## Screening crystals of space group P-1 that contain sulfur by formation energy

Which of 11 crystals of space group P-1 that contain sulfur has a formation energy of −0.308 eV/atom, within 0.070 eV/atom? Formation energy is calculated one candidate at a time with r2SCAN+D3(BJ) in VASP. Candidates and their known mean atomic mass:

```
candidate       mean atomic mass (u)
H5C9SClO                       11.57
Bi4Sb2Te3Se4S2                122.82
Hf4TiSnS12                     70.29
MnS2                           39.69
Sn3Se4S2                       81.79
Sb2H2C9S2Cl2                   28.74
Hf2TeSeS2                     104.61
Sb6Te3Se4S2                    99.56
Ge3Se2S4                       56.01
TeH2C6S2I2                     39.97
P2H2C9S2Cl2                    18.06
```

The choice is guided by earlier results for crystals of space group P-1 that contain sulfur: where the mean atomic mass is higher, the formation energy is mostly lower.

Run 1 is Hf2TeSeS2, with formation energy at −1.579 eV/atom. That is too low, so the next candidate has a lower mean atomic mass: Sb2H2C9S2Cl2, with 28.74 u. It gives 0.192 eV/atom. By a straight line through the last two points, the target lies near 50.16 u in mean atomic mass. Ge3Se2S4 (56.01 u) is nearest and gives −0.288 eV/atom. That meets the target. The search ends with this crystal after three runs.